## Screening of crystals of space group Cmc2_1 for a target value of band gap

Among 13 crystals of space group Cmc2_1, a crystal with a band gap of 2.223 eV ± 0.100 eV is sought. Candidates are calculated one after another using the unnamed plane-wave code at the r2SCAN+D3(BJ) level. For each candidate, the volume per atom has been obtained in earlier calculations. These values are listed here.

```
candidate  volume per atom (Å³)
GaInS3                     22.3
K2Se3                      29.8
PNF2                       13.4
AsNF2                      14.9
In2O3                      12.3
GaInO3                     12.3
K2SeS2                     27.0
B3Sb2P                     15.4
Al2InN3                    11.8
Ga2InN3                    12.5
In2Se3                     27.3
SiS                        22.1
In2S3                      23.8
```

Earlier results for crystals of space group Cmc2_1 show that those with a larger volume per atom mostly have a smaller band gap. This is used to guide the choice of candidates. Starting with In2Se3, a value of 1.020 eV was obtained. Being below the target, the result points to a smaller volume per atom. For GaInS3 (volume per atom 22.3 Å³), the calculation gave 2.288 eV. The result lies within the tolerance, and the crystal is taken as the one that was looked for.